The aim is a mean nearest-neighbour distance of 2.305 Å (tolerance 0.001 Å) for NaInO (P4/mmm), to be reached by varying the biaxial strain in the (001) plane. Calculations use PBE in VASP. Only the settings -1.5, -0.75, 0, +0.75 and +1.5 % are admissible for the calculations.

The first run, at 0 %, gives 2.309 Å. -1.5 % is chosen next because the value is too high and stretching a crystal usually moves its atoms apart. This run gives 2.301 Å. From a straight line through the last two runs, the target lies near -0.75 %. Running at the nearest setting, -0.75 %, yields 2.305 Å. This lies within the tolerance, and the search ends after three runs.